### Band gap of TiSnPb2O6 (R3m) as a function of biaxial strain in the (0001) plane

Which biaxial strain in the (0001) plane brings the band gap of TiSnPb2O6 (R3m) to 2.46 eV, within 0.01 eV? PBEsol calculations in GPAW are made at several settings to find out. Structures used here come from an earlier relaxation with PBE. Runs are available only at -2, -1, 0, +1 and +2 %.

The search starts at +1 %, which gives 2.35 eV.

Too low, but the direction is not yet known, so the next run is at −1 %. It gives 2.46 eV.

This is within the tolerance. The search ends after two runs.